**The band gap of Si3GeSeN4O (P1) as a function of biaxial strain in the (100) plane**

To pin down the biaxial strain in the (100) plane at which Si3GeSeN4O (P1) had a band gap of 3.628 eV, within 0.002 eV, a series of PBE+D3(BJ) runs was made in CP2K 2026.2. The atomic positions and cells came from an earlier relaxation with r2SCAN. Only a fixed set of settings was available for the simulations: -1.5, -0.75, 0, +0.75 and +1.5 %.

The first run, at 0 %, gave 3.615 eV.

Since the result fell short and a single run said nothing about the direction, +1.5 % was tried next. It gave 3.526 eV.

Since the last step had gone the wrong way, a run at -1.5 %, on the opposite side, followed. It gave 3.633 eV.

Since -1.5 % and 0 % bracketed the target, -0.75 % was tried next and gave 3.629 eV.

The value was within the tolerance of the target, which ended the search after four runs.

Between the runs, the precise target of 3.628 eV corresponded to roughly -0.696 %.